## The density of states near the Fermi level across crystals of space group Pm that contain selenium and the search for a match

Our target is a density of states near the Fermi level of 0.4 states/eV per atom, within 0.1 states/eV per atom, among 8 crystals of space group Pm that contain selenium. Candidates are calculated one at a time with PBE in CP2K. All structures were taken from an earlier relaxation with PBE+D3(BJ).

The table below gives the mean atomic mass of each candidate, which is known beforehand.

| candidate | mean atomic mass (u) |
|---|---|
| NbPtTe2Se2 | 116.85 |
| HfVTe2Se2 | 107.10 |
| LuTaSe2S2 | 96.33 |
| HfTaTe2Se2 | 128.76 |
| ZrHfTe2Se2 | 113.81 |
| ZrHfSe6 | 92.94 |
| TaPtTe2Se2 | 131.53 |
| ZrPtTe2Se2 | 116.57 |

In earlier results for crystals of space group Pm that contain selenium, candidates with a higher mean atomic mass mostly also had a higher density of states near the Fermi level, so we let the mean atomic mass steer the search. The search starts with TaPtTe2Se2, which gives 0.6 states/eV per atom. This is too high, so we turn to a crystal with a lower mean atomic mass: NbPtTe2Se2, whose mean atomic mass is 116.85 u. It gives 0.6 states/eV per atom. Being above the target, this calls for a candidate with a lower mean atomic mass. HfVTe2Se2, at 107.10 u, gives 0.5 states/eV per atom. This is close enough to 0.4 states/eV per atom to satisfy the tolerance, and we take this crystal as the result.